# Which pressure puts the bulk modulus of BaF2 (fluorite) where I want it

Goal: a bulk modulus of 113.70 GPa for BaF2 (fluorite), within 3.00 GPa, by tuning the pressure. Calculations: PBEsol in Quantum ESPRESSO. The settings open to me are 0, 4, 8 and 12 GPa, and nothing else.

At 0 GPa the result is 61.63 GPa. My starting point was already at the end of the range, and the result there was too low. That leaves only one direction to go, so the next run was 4 GPa, which gave 80.50 GPa. A straight line through the last two runs reaches the target at about 11.0 GPa. The nearest setting available is 12 GPa, which gives 115.80 GPa. That matches 113.70 GPa within tolerance. Done.